The strain along [001] under uniaxial stress required for CuCl (zinc blende) to have a transverse strain of -0.5 %, within a tolerance of 0.1 %, is found through a series of PBEsol calculations in VASP 6.6.1. Runs can be carried out at -2, -1, +1 and +2 %, and at no other setting.

The opening run is made at -2 % and gives 0.9 %. It is known that a crystal that is stretched in one direction usually shrinks across it. As the result so far is too high, the search moves to -1 %, where the value is 0.5 %. The direction was correct but the change too small. A run further on, at +2 %, yields -0.9 %. A straight line through the last two runs reaches the target at about +1.1 %. The nearest available setting is +1 %, which gives -0.5 %. The result therefore matches the target of -0.5 % within the tolerance, and no further runs are needed.